Which of 14 crystals of space group C2 has a bulk modulus of 170.8 GPa, within 6.0 GPa? The bulk modulus is calculated for one candidate at a time, with PET-MAD-S 1.6+D3(BJ) in UPET. Table of volumes per atom, one per candidate, from earlier calculations:

| candidate | volume per atom (Å³) |
|---|---|
| V2AuSbO7 | 14.28 |
| Ga3In2P5 | 21.94 |
| HfSi2Ge3N8 | 11.04 |
| Ga2In2Sb3P | 28.79 |
| Hf3Ge3N8 | 12.27 |
| Cd2CuAg3Ge2Te8 | 30.76 |
| TiCdCl6 | 25.03 |
| W2MoSi4Ge2 | 13.58 |
| Zn2Cd4Te3S3 | 27.29 |
| Pt2SnSe4S2 | 22.39 |
| Ga3In2As5 | 24.55 |
| Sc2In2N3F3 | 13.47 |
| Zn2Cd4TeS5 | 24.28 |
| In2Ag2Te3Se | 31.81 |

For crystals of space group C2, earlier results link volume per atom and bulk modulus. A larger volume per atom mostly means a lower bulk modulus. The next candidate is chosen on that basis.

TiCdCl6 is calculated first. It gives 15.2 GPa. The result is below the target. HfSi2Ge3N8 has a smaller volume per atom (11.04 Å³) and is tried next. It gives 179.3 GPa. The two latest results on a straight line point to a volume per atom near 11.76 Å³. Of the remaining crystals, Hf3Ge3N8 is closest, with 12.27 Å³. It gives 154.4 GPa. End of search. The volume per atom of the wanted crystal should be between 11.04 Å³ and 12.27 Å³. That estimate rests on the results and on the search rule. No untried candidate falls in this range. The closest result came from HfSi2Ge3N8: 179.3 GPa. Total: three runs.